# Which strain along [001] under uniaxial stress brings the mean nearest-neighbour distance of InP (zinc blende) to a set value?

Which strain along [001] under uniaxial stress gives InP (zinc blende) a mean nearest-neighbour distance of 2.5941 Å, to within 0.0006 Å? Runs with GFN1-xTB in tblite settle the question. Only the settings -3, -1.5, 0, +1.5 and +3 % are available for runs.

Run one uses -1.5 % and returns 2.5843 Å. The current value is too low. From physics we know that stretching a crystal usually moves its atoms apart, so 0 % is the sensible next choice. It yields 2.5872 Å.

The last two runs, joined by a straight line, suggest about +3.6 %. The closest available choice is +3 %, and it yields 2.5941 Å. The value is within the tolerance, and the search ends after three runs.